Goal: find the biaxial strain in the (100) plane at which NbW3C4 (Imm2) has a strain normal to the plane of -1.049 %, within 0.200 %. We use PBE calculations in VASP. Values are available at -3, -1.5, +1.5 and +3 %. Other settings have no entries.

We start at -1.5 %. This gives 1.058 %. The current value is too high. The next setting is +1.5 %, because a crystal that is stretched in a plane usually gets thinner across it. The result is -0.935 %. The target is met within the tolerance. The search ends after two runs.